PBEsol calculations in the unnamed code are used to find the pressure at which Sc2AlGaO6 (Cm) has a volume per atom of 10.42 Å³, to within 0.04 Å³. The available settings are 0, 4, 8 and 12 GPa, and no runs can be made at other values.

At 0 GPa the calculation gives 10.90 Å³. So far the result is too high. Because pressure lowers the volume per atom, the search moves to 8 GPa. The result there is 10.40 Å³. That lies close enough to the target of 10.42 Å³, and the search stops here after two runs. By interpolation, 10.42 Å³ exactly would fall at about 7.68 GPa.